Volume per atom of AlNi (CsCl type) as a function of share of Ni replaced by Co

We search for the share of Ni replaced by Co that brings the volume per atom of AlNi (CsCl type) to 11.642 Å³ within 0.020 Å³, using SevenNet-0 in SevenNet 0.13.0. The available runs cover 0, 25, 50, 75 and 100 % and no settings in between.

A first calculation at 75 % returns 11.748 Å³. That is too high, and one run does not show which way to go, so the second run uses 50 %. It gives 11.844 Å³. That moves away from the target, so we switch to 100 % on the other side and get 11.636 Å³. The result lies within the tolerance, which ends the search after three runs. Interpolating the results gives about 98.7 % for exactly 11.642 Å³.